Pressure as a control on the lattice parameter a of W3MoS8 (Imm2)

At which pressure does the lattice parameter a of W3MoS8 (Imm2) come to 3.10 Å, within 0.01 Å? Calculations with MACE-MPA-0+D3(BJ) in MACE are used to answer this. Runs are possible at 0, 2, 4 and 8 GPa only, so the answer has to be one of these settings.

With the setting at 0 GPa, the first result is 3.15 Å. The value so far is too high. Since pressure usually shortens the lattice parameters, the next setting is 2 GPa, which gives 3.14 Å. According to a straight line through the two latest runs, the target should be met near 10.0 GPa. The nearest setting, 8 GPa, gives 3.11 Å. This is within the tolerance, and the search ends after three runs.